Calculations at the PBE level in VASP 6.6.1 are used here to find at which strain along [110] under uniaxial stress the density of HgTe (zinc blende) equals 7.413 g/cm³, within 0.004 g/cm³. The available settings are -1.6, -0.8, 0, +0.8 and +1.6 %, and runs at settings in between are not possible.

Starting at 0 %, the calculation gives 7.392 g/cm³. So far the result is too low. It is known that stretching a crystal usually lowers its density. Following this, the search moves to −1.6 % and obtains 7.434 g/cm³. Next, −0.8 % is chosen as the setting nearest to −0.80 %, where a straight line through the last two runs meets the target. It gives 7.412 g/cm³. This lies within the tolerance, so the search ends here.